Biaxial strain in the plane normal to [001] as a means of setting the volume per atom of ZnS (wurtzite)

The aim is to identify the biaxial strain in the plane normal to [001] for which ZnS (wurtzite) exhibits a volume per atom of 20.35 Å³ within 0.03 Å³. The calculations employ PBE as implemented in the unnamed code. Calculations could be carried out only at 0, +0.6, +1.2, +1.8 and +2.4 %.

The search starts at +1.2 % and returns 20.53 Å³. The value obtained so far is too high. Since stretching a crystal usually gives it more volume, the next run used +0.6 %, which gave 20.36 Å³. The value thus meets the target of 20.35 Å³ within the stated tolerance, and the search ends here after two runs.